Among 14 crystals of space group P-6m2 that contain tin, we look for one with a Debye temperature of 399.31 K, within 10.00 K. We calculate candidates one by one with MACE-MPA-0 in MACE. Our starting point is the mean atomic mass of each candidate, listed below.

\begin{tabular}{lr}
\hline
candidate & mean atomic mass (u) \\
\hline
InAu6Sn & 176.92 \\
Ni3Cu3Sn2 & 75.52 \\
Cu3Pd3Sn2 & 93.41 \\
YMn6Ge4Sn2 & 72.81 \\
Ni3SnBi & 100.75 \\
InCu6Sn & 76.85 \\
InCuSn2 & 103.95 \\
YMn6GeSn5 & 83.44 \\
AgAu2Sn3 & 142.99 \\
Zr3Mn3Sn2 & 84.49 \\
Sc2CdSnO6 & 41.70 \\
YMn6Ge5Sn & 69.26 \\
YMn6SiGe2Sn3 & 72.92 \\
InAg6Sn & 110.09 \\
\hline
\end{tabular}

For crystals of space group P-6m2 that contain tin, earlier results link a higher mean atomic mass to a lower Debye temperature in most cases. We let this steer the search. The first candidate is AgAu2Sn3. It gives 131.46 K. Too low. A lower mean atomic mass should help, so we try YMn6Ge5Sn (69.26 u) and get 425.33 K. The last two results, on a straight line, place the target at a mean atomic mass near 75.79 u. Ni3Cu3Sn2 lies closest with 75.52 u and gives 324.47 K. We need a higher value, so we choose YMn6Ge4Sn2, with a lower mean atomic mass of 72.81 u. Its result is 395.37 K. That value matches the target, 399.31 K, and the search ends after four runs.